Electron affinity of Zn4TeSe2S (P3m1) as a function of thickness of a film with (11-20) faces

I ran LDA in SIESTA to find the thickness of a film with (11-20) faces at which Zn4TeSe2S (P3m1) reaches an electron affinity of 3.79 eV. The tolerance was 0.04 eV. Before these calculations, the structures were relaxed with PBEsol. The runs are limited to 4, 6, 8 and 10 Å.

At 6 Å, the first result is 3.56 eV.

That is too low. One run doesn't show which way to go, so I made a second one at 10 Å. It gives 3.78 eV. That is close enough to the target of 3.79 eV, and I stopped there.